The target is a lattice parameter b of 17.608 Å ± 0.030 Å for AlIn2N3 (Cmc2_1). The pressure is varied, and each setting is evaluated with PBE in VASP. Calculations are available only at 0, 5, 10 and 20 GPa.

Starting at 0 GPa gave 17.930 Å. Because pressure usually shortens the lattice parameters, a result that is too high indicates on which side the next setting lies. 10 GPa was therefore run, giving 17.606 Å. This is within the tolerance of the target, and the search was ended after two runs.